Finding the biaxial strain in the (111) plane that gives Si (diamond) a chosen minimum direct gap

We look for the biaxial strain in the (111) plane at which the minimum direct gap of Si (diamond) reaches 3.040 eV, within 0.010 eV, using G0W0@PBE in VASP 6.6.1. Prior to these calculations, each structure was relaxed using PBE. We can run at 0, +0.5, +1 and +1.5 % only.

We start at 0 % and obtain 3.174 eV. Because the first run already sat at one end of the range and came out too high, the search can only move to one side. With +1 %, the result is 3.035 eV. That is close enough to the target of 3.040 eV, and the search stops here. An interpolation between runs gives about +0.964 % for exactly 3.040 eV.